**ScIn3O6 (R3): density against share of In replaced by Ga**

Problem: find the share of In replaced by Ga for which the density of ScIn3O6 (R3) equals 6.626 g/cm³ within a tolerance of 0.040 g/cm³. Calculations use LDA in VASP 6.6.1. Consider only 0, 33.3, 66.7 and 100 %, since runs at any other setting are not possible here.

A first calculation at 33.3 % gives 6.430 g/cm³. The result falls short of the target. With only one run the direction is unknown, so we calculate at 0 % as well and obtain 6.627 g/cm³. The tolerance is satisfied, and the search is complete. The exact value 6.626 g/cm³ corresponds, by interpolation between runs, to about 0.2 %.